### How I picked one of the crystals of space group R-3m for its Debye temperature

Which of 10 crystals of space group R-3m has a Debye temperature of 300 K, within 10 K? I worked through them one at a time with SevenNet-0 calculations in SevenNet 0.13.0. The mean atomic mass is already known for every candidate, as listed below.

```json
[
  {"candidate": "LiTlF4", "mean atomic mass (u)": 47.89},
  {"candidate": "Ni3SnPbS2", "mean atomic mass (u)": 80.87},
  {"candidate": "Mg4Zn3O7", "mean atomic mass (u)": 28.95},
  {"candidate": "RbKSn2O3", "mean atomic mass (u)": 58.57},
  {"candidate": "BaPbS2", "mean atomic mass (u)": 102.16},
  {"candidate": "Sc3In2N5", "mean atomic mass (u)": 43.45},
  {"candidate": "TiSn3Te8", "mean atomic mass (u)": 118.73},
  {"candidate": "In2Pd3Ge", "mean atomic mass (u)": 103.59},
  {"candidate": "CrMoC2", "mean atomic mass (u)": 42.99},
  {"candidate": "Ba2Pt3O8", "mean atomic mass (u)": 75.99}
]
```

Earlier results for crystals of space group R-3m suggest that the Debye temperature is mostly lower when the mean atomic mass is higher. That guided my choice. I started with TiSn3Te8, which gives 77 K. The value is too low, so Ba2Pt3O8 is tried next for its lower mean atomic mass of 75.99 u. It gives 212 K. A linear estimate from the last two results gives a mean atomic mass of roughly 48.13 u, so I went with LiTlF4 (47.89 u), the closest left, and got 214 K. That is too low. The next candidate has a lower mean atomic mass. It is Mg4Zn3O7, at 28.95 u, and it gives 586 K. Fitting a straight line to the last two results, the target should be at a mean atomic mass of roughly 43.51 u. The closest remaining candidate is Sc3In2N5 (43.45 u), which gives 531 K. So the search ends without a result this time. Given what I've computed and the rule I followed, a mean atomic mass between 43.45 u and 47.89 u is what I'd need, but there's no untried candidate left in that range. The value that came closest was that of LiTlF4, 214 K, and that was after five runs.